### Which of the crystals of the NiAs type has the Fermi velocity we are after?

In this example we search 12 crystals of the NiAs type for one with a Fermi velocity of 7.2 ×10⁵ m/s, within 0.2 ×10⁵ m/s. Each candidate's Fermi velocity is calculated in turn with WC in FLEUR. The crystal structures used here had already been relaxed with PBEsol, which is a different method. We can make use of the mean atomic mass, which is known for every candidate and given in this table.

| candidate | mean atomic mass (u) |
|---|---|
| PdTe | 117.0 |
| PdSb | 114.1 |
| ZrSe | 85.1 |
| FeAs | 65.4 |
| SnS | 75.4 |
| CoAs | 66.9 |
| BiAs | 142.0 |
| AuSn | 157.8 |
| HfN | 96.2 |
| FeP | 43.4 |
| FeSb | 88.8 |
| BeTe | 68.3 |

In earlier results for crystals of the NiAs type, the mean atomic mass and the Fermi velocity mostly rise together, with a higher mean atomic mass going with a higher Fermi velocity. This tells us which candidate to pick.

The search starts with HfN, for which we obtain 4.9 ×10⁵ m/s.

Too low. Following the rule of thumb, we move to a higher mean atomic mass and try BiAs (142.0 u), which gives 7.3 ×10⁵ m/s.

This lies within the tolerance, so we have found our crystal after two runs.